Adjusting uniaxial strain along x to reach a target band gap in GaAs (zinc blende)

Target for this search: a band gap of 0.56 eV for GaAs (zinc blende), within 0.01 eV, set by choosing the uniaxial strain along x. The runs are done with PBEsol in the unnamed plane-wave code. For now, the runs are limited to the settings -3.91, -2.65, -1.97, -0.48 and 0 %.

The first run, at 0 %, gives 0.42 eV. Too low at the extreme setting means the remaining settings are all on one side. The next run uses −0.48 % and returns 0.44 eV. Next, −3.91 % is chosen as the setting nearest to −3.36 %, where a straight line through the last two runs meets the target. It gives 0.56 eV. This lies within the tolerance, so the search ends here.